**Dependence of the strain normal to the plane of Si5Sn (P2_1/m) on biaxial strain in the (001) plane**

We searched for the biaxial strain in the (001) plane at which the strain normal to the plane of Si5Sn (P2_1/m) equals -0.82 % to within 0.10 %. All runs used PET-MAD-S 1.6 as implemented in UPET. Calculations are available only at -2, -1, +1 and +2 %.

At +1 %, the first calculation gave -0.55 %. So far the result is too high. It is known that a crystal that is stretched in a plane usually gets thinner across it. The search therefore moves to +2 %. There the value is -1.05 %. No available setting meets the tolerance. The results for +1 % and +2 %, two adjacent settings, lie on either side of -0.82 %. The better of these is +2 %, giving -1.05 %. Interpolating linearly between them, the target would be reached at about +1.5 %.